## Which of the crystals that contain gallium has the wanted band gap

The question was which of 10 crystals that contain gallium had a band gap of 0.544 eV, within 0.100 eV. I calculated the band gap for one candidate at a time with RPBE in GPAW 26.7.0. The geometries came from an earlier relaxation with PBE.

I already had the mean atomic mass for all candidates:

```
candidate            mean atomic mass (u)
Al2GaBN4 (Pm)                          24
Al2GaInAs2N2 (Cmm2)                    52
GaIn2S3 (Immm)                         66
GaInN2 (R3m)                           53
HfGa (WC type)                        124
AlGaInN3 (P3m1)                        42
Ga3AsP2 (Imm2)                         58
GaN (rock salt)                        42
Al3Ga2BN6 (P3m1)                       26
GaP (rock salt)                        50
```

I relied on a trend seen in earlier results for crystals that contain gallium: a higher mean atomic mass mostly came with a smaller band gap.

The first candidate was Al2GaInAs2N2, and its band gap came out as 0.000 eV. The result was below the target, so the next candidate needed a lower mean atomic mass. I chose AlGaInN3 (42 u), which gave 0.625 eV. The result was within the tolerance, so the search among the crystals ended here after two runs.